The task is to find, among 14 films with (110) faces, one whose band gap equals 4.39 eV within 0.20 eV. Each candidate is calculated in turn with the unnamed plane-wave code at the r2SCAN+rVV10 level.

The mean nearest-neighbour distance of each candidate is known from earlier calculations and is listed in the following table.

```
candidate        crystal structure                    film  mean nearest-neighbour distance (Å)
CaF2(110)                 fluorite                  20.7 Å                                2.319
TiFe2Si(110)               Heusler                   8.0 Å                                2.392
Cs2PtBr6(110)                    –  8 Å, Br at the surface                                2.746
AlWO4(110)                    C2/m                  14.5 Å                                1.867
YPtSb(110)            half-Heusler                   6.9 Å                                2.756
LaNiBi(110)           half-Heusler                  11.7 Å                                2.696
TiO2(110)                 I4_1/amd                  12.0 Å                                1.866
HfO2(110)                 P4_2/mnm                   6.9 Å                                1.985
Cu(110)                        fcc                   6.3 Å                                2.444
PbS(110)                 rock salt                  18.8 Å                                2.852
Si2N2O(110)                 Cmc2_1                   9.4 Å                                1.645
PbTe(110)                rock salt                  13.5 Å                                3.075
Pb7SeS6(110)                  C2/m                   8.3 Å                                2.711
Cs2PtI2Br4(110)                  –   8 Å, I at the surface                                2.796
```

For films with (110) faces, a smaller band gap has mostly been found together with a larger mean nearest-neighbour distance in earlier results, and candidates are chosen on this basis.

Starting with TiFe2Si(110), the result is 0.00 eV. Too low a value calls for a smaller mean nearest-neighbour distance, and Si2N2O(110), with 1.645 Å, is calculated next, yielding 4.21 eV. The target, 4.39 eV, is met by this crystal, which is therefore the one sought.